I looked for the pressure that brings the volume per atom of Lu (hcp) to 27.249 Å³, within 0.040 Å³, using PBEsol in VASP. Keep in mind that runs are only possible at 0, 0.5, 1 and 1.5 GPa, so the answer has to be one of those settings.

The first setting tried is 0 GPa, which gives 27.524 Å³. The value so far is too high. Since pressure lowers the volume per atom, the next setting to try is 1 GPa, which gave 27.005 Å³. Drawing a straight line through the last two results puts the target at roughly 0.53 GPa. The closest available setting, 0.5 GPa, gives 27.263 Å³. That's within the tolerance, so the search is done.

For reference, this table lists every run from above in the order they were done.

\begin{tabular}{lr}
\hline
pressure (GPa) & volume per atom (Å³) \\
\hline
0 & 27.524 \\
1 & 27.005 \\
0.5 & 27.263 \\
\hline
\end{tabular}